### Screening crystals of space group P-6m2 by Fermi velocity

The task was to find, among 10 crystals of space group P-6m2, one whose Fermi velocity was 4.17 ×10⁵ m/s within 0.08 ×10⁵ m/s. Candidates were calculated one at a time with LAK in VASP 6.6.1. Before these calculations, the crystal structures were relaxed with PBE.

The table gives the mean atomic mass of each candidate, known in advance.

```
candidate  mean atomic mass (u)
Fe2BiP                       88
LaGaGe                       94
TaNbN2                       75
Pd2TeSe                     105
ZrMoN2                       54
NbMoN2                       54
HfWN2                        98
CoBC                         27
HfMoN2                       76
ZrTiN2                       42
```

The choice was guided by earlier results for crystals of space group P-6m2: a higher mean atomic mass mostly went with a higher Fermi velocity.

1. First, ZrMoN2 was calculated and gave 2.11 ×10⁵ m/s.
2. This was too low, so the next candidate had a higher mean atomic mass: HfWN2, at 98 u. It gave 6.23 ×10⁵ m/s.
3. The linear estimate pointed to a mean atomic mass of about 76 u. Among the remaining candidates, HfMoN2 was nearest with 76 u, and it gave 4.66 ×10⁵ m/s.
4. A straight line through the last two results put the target at a mean atomic mass of about 69 u. Of those left, TaNbN2 came nearest, at 75 u, and gave 4.21 ×10⁵ m/s.

This was the crystal being looked for, and the search ended there.